# Finding the pressure that gives NbC (rock salt) a chosen maximum zone-centre phonon frequency without LO shift

Let us ask at what pressure the maximum zone-centre phonon frequency without LO shift of NbC (rock salt) equals 547 cm⁻¹, allowing a tolerance of 1 cm⁻¹. The answer comes from calculations with PBEsol, made in GPAW 26.7.0. Only a discrete set of settings can be examined here, namely 0, 1.5, 3 and 4.5 GPa.

The search starts at 0 GPa, where the calculation gives 544 cm⁻¹.

Because the opening run used a setting at the end of the range and fell short, every remaining candidate lies on a single side of it. We take 3 GPa next and obtain 554 cm⁻¹.

A linear estimate from the last two runs places the target near 0.9 GPa. We take the nearest available setting, 1.5 GPa, and obtain 549 cm⁻¹.

No available setting reaches 547 cm⁻¹ within the tolerance. The target lies between the results for the neighbouring settings 0 GPa and 1.5 GPa, but neither result is close enough. The closer of the two is 1.5 GPa, with 549 cm⁻¹. A straight line between the two results reaches the target at about 0.9 GPa.